Among 10 crystals of three elements, a crystal with a band gap of 3.7 eV, within 0.2 eV, was sought by calculating the band gap of one candidate after another with PBEsol in CP2K. Before the calculations, the structures were relaxed with r2SCAN.

The following table lists the candidates with their previously known mean atomic masses.

| candidate | structure | mean atomic mass (u) |
|---|---|---|
| Ta3V3B8 | Cm | 56 |
| Hf2TeN2 | P-3m1 | 103 |
| HfGe3O8 | C2/m | 44 |
| Ta4NbN5 | P-6m2 | 89 |
| ZrHf4N5 | I4/m | 88 |
| LaLuO3 | Pnma | 72 |
| ZrHf3Se8 | Pmmm | 105 |
| NbAlO4 | P-4m2 | 31 |
| TiSiO4 | P-6m2 | 23 |
| RbAsF6 | R-3 | 34 |

For crystals of three elements, earlier calculations indicate that the band gap is mostly smaller where the mean atomic mass is higher. The search made use of this. A calculation for Hf2TeN2, the first candidate, yields 0.0 eV. As the value is below the target, HfGe3O8 is chosen next for its lower mean atomic mass of 44 u, and it gives 1.9 eV. The value being too low, the search turns to TiSiO4, which has a lower mean atomic mass (23 u). Its calculated value is 3.8 eV. Its result meets the target of 3.7 eV within the tolerance, which identifies it as the crystal sought.